# Tuning the lattice parameter a of YCo2 (cubic Laves) by share of Y replaced by Sr

Search over share of Y replaced by Sr for YCo2 (cubic Laves). Target lattice parameter a: 7.1766 Å within 0.0040 Å. Each run is a MACE-MPA-0 calculation in MACE. The available settings are 0, 6.25, 12.5 and 25 %. No others can be run.

Run 1, at 6.25 %: 7.1978 Å. Above target. With one point the trend is unknown, so 0 % is tried next. Result: 7.1781 Å. The target was 7.1766 Å. This result is within the tolerance. No further runs are needed.